Using LDA in VASP 6.6.1, we went through 9 films with (100) faces that contain arsenic one candidate at a time, looking for one with an electron affinity of 4.9 eV, within 0.1 eV. All structures were taken from an earlier relaxation with PBEsol.

Earlier calculations give the band gap for every candidate, as summarised in the following table.

```
candidate       crystal structure    film  band gap (eV)
Al2AsP(100)                Pmn2_1   7.9 Å           1.17
GaIn2As3(100)               I-4m2   6.3 Å           0.19
Al3As2P(100)                I-4m2   4.0 Å           1.87
Al5As4P(100)                 Imm2   4.0 Å           1.93
Al4GaAs5(100)                Imm2   4.0 Å           1.79
Ga3AsP2(100)                I-4m2   5.8 Å           0.15
AlInBAs3(100)                Imm2   3.8 Å           0.56
BaCdAsF(100)               P4/nmm  10.9 Å           0.79
Al2In3As5(100)               Imm2   4.2 Å           1.56
```

Earlier results for films with (100) faces that contain arsenic show that those with a larger band gap mostly have a smaller electron affinity, and we use this to guide the choice among them. For Al5As4P(100), the first candidate, we obtain 4.0 eV. The value lies below the target, so we move to BaCdAsF(100), whose smaller band gap of 0.79 eV should help. It gives 3.0 eV. The rule of thumb fails for BaCdAsF(100), whose result moved away from the target. The band gap is clearly not all that counts, but we keep going. Since the value is too low, the next candidate should have a smaller band gap. We chose Ga3AsP2(100), with 0.15 eV, and found 5.2 eV. From a linear estimate based on the last two results, the target corresponds to a band gap near 0.24 eV. The closest remaining candidate is GaIn2As3(100) (0.19 eV), which yields 4.9 eV. That result lies within the tolerance, which makes this crystal the one sought. The search took four runs in total.